This search goes through 12 films that contain germanium until one reaches a work function of 4.63 eV within 0.03 eV. Calculations use PBEsol in the unnamed code, one candidate at a time. Known values of mean nearest-neighbour distance from earlier calculations are collected here for all candidates.

| candidate | crystal structure | film | mean nearest-neighbour distance (Å) |
|---|---|---|---|
| NbGe2(11-20) | P6_222 | 5.8 Å | 2.62 |
| CoNiRuGe6(110) | Imm2 | 9.8 Å | 2.42 |
| TiMnRhGe(110) | F-43m | 10.5 Å | 2.51 |
| MnPdGe(10-10) | P-62m | 16.2 Å | 2.54 |
| HfFe6Ge6(10-11) | P6/mmm | 11.3 Å | 2.44 |
| Ge2Sn3C(11-20) | P3m1 | 6.1 Å | 2.37 |
| WGeSn(100) | C2/m | 13.0 Å | 2.73 |
| HfTiSi2Ge2(110) | F222 | 6.4 Å | 2.49 |
| CoNi2PtSi2Ge2(001) | – | 9 Å, Pt at the surface | 2.36 |
| Ta18Al19Ge2(10-11) | – | 13 Å, Ge at the surface | 2.63 |
| Ti2PdSi2Ge(010) | – | 9 Å, Pd at the surface | 2.54 |
| CaNiGe(100) | P4/nmm | 12.4 Å | 2.52 |

Earlier results for films that contain germanium show that those with a larger mean nearest-neighbour distance mostly have a smaller work function. This guides the choice of the next candidate.

The first candidate is NbGe2(11-20), with a work function of 4.22 eV. The result is below the target. We move to a smaller mean nearest-neighbour distance and try HfTiSi2Ge2(110) (2.49 Å), which gives 4.64 eV. With this result, the sought crystal is found and the search is complete.